Using rVV10 in the unnamed code, I calculated the change in volume per atom for one candidate at a time, to find which of 11 point defects in crystals that contain selenium reaches −0.327 % within 0.070 %. The following table gives the distance to the site's neighbours of the candidates, taken from earlier calculations.

| candidate | crystal structure | defect | mean distance to neighbours (Å) |
|---|---|---|---|
| ZrSn3Se8 | P2/m | In-doped, cell of 36 atoms | 2.8148 |
| Zr2Sn2SeS7 | P3m1 | 3.57% Br | 2.8471 |
| Ge8Se7S | Pm | I-doped, cell of 32 atoms | 3.0529 |
| WSe2 | P6_3/mmc | C-doped, cell of 24 atoms | 2.0440 |
| HfSe2 | CdI2 type | Pb-doped, cell of 27 atoms | 2.9082 |
| Ga8Se5S3 | P3m1 | Sn-doped, cell of 48 atoms | 2.6968 |
| SnSe2 | CdI2 type | Lu-doped, cell of 27 atoms | 2.8280 |
| AlSe | P6_3mc | Br-doped, cell of 48 atoms | 2.6974 |
| TiMoSe2S2 | P3m1 | P-doped, cell of 24 atoms | 2.4201 |
| Ga3InTeSe3 | P3m1 | Cl-doped, cell of 32 atoms | 2.6570 |
| MoSe2 | P6_3/mmc | 25% La | 2.9678 |

Earlier results for point defects in crystals that contain selenium show that those with a larger distance to the site's neighbours mostly have a larger change in volume per atom. I used this to guide the choice of candidates. The search began with Zr2Sn2SeS7 with 3.57% Br, which gave 0.501 %. That is too high, so I took a crystal with a smaller distance to the site's neighbours next: In-doped ZrSn3Se8, with a distance to the site's neighbours of 2.8148 Å. It gave −0.507 %. To bring the value up, the next crystal needed a larger distance to the site's neighbours. I took Lu-doped SnSe2, with 2.8280 Å, and the result was −0.349 %. That result identifies the crystal I was looking for, and no further candidates were examined.